Matching a wanted density within crystals that contain molybdenum

This search goes through 11 crystals that contain molybdenum looking for a density of 5.653 g/cm³, within 0.300 g/cm³. We run PBE in GPAW 26.7.0 on one candidate at a time. Here is the mean atomic mass of each candidate, which we already know:

| candidate | mean atomic mass (u) |
|---|---|
| WMo (CsCl type) | 139.9 |
| TiMo (R-3m) | 71.9 |
| Ru11Mo (Pmm2) | 100.6 |
| HfNb2Mo2C5 (Imm2) | 61.6 |
| WMoO6 (C2/m) | 47.0 |
| MoTeS (F-43m) | 85.2 |
| W3MoO12 (Amm2) | 52.5 |
| WMoSiN (Pmm2) | 80.5 |
| MoC (zinc blende) | 54.0 |
| AgPtMo2 (Pmm2) | 123.7 |
| TiNiMo2Si4 (Pm) | 51.4 |

Earlier results for crystals that contain molybdenum show that those with a higher mean atomic mass mostly have a higher density. We use this to guide the choice.

Starting with MoTeS, we get a density of 6.201 g/cm³. The value is too high, so we went for TiMo, which has a lower mean atomic mass of 71.9 u. It gives 7.327 g/cm³. Contrary to the rule of thumb, TiMo took us further from the target. Clearly the mean atomic mass doesn't decide everything, and the search goes on. To bring the value down to the target, we chose a crystal with a lower mean atomic mass, namely W3MoO12 at 52.5 u. The result is 6.066 g/cm³. The result is above the target, so the next pick has a lower mean atomic mass. That is WMoO6, with 47.0 u, and it gives 5.684 g/cm³. So this is the crystal we were looking for, and the search ends after four runs.